For Ga3InSe2S2 (P3m1), runs with PBE+D3(BJ) in VASP search for the biaxial strain in the (0001) plane that brings the mean nearest-neighbour distance to 2.4556 Å, within 0.0010 Å. Sampling is restricted to 0, +1, +2 and +3 %, with nothing in between.

Starting at +1 % yields 2.4649 Å. So far the result is too high. Because stretching a crystal usually moves its atoms apart, the search turns to 0 %. The run there gives 2.4559 Å. This falls within the tolerance, so the search for 2.4556 Å ends with two runs.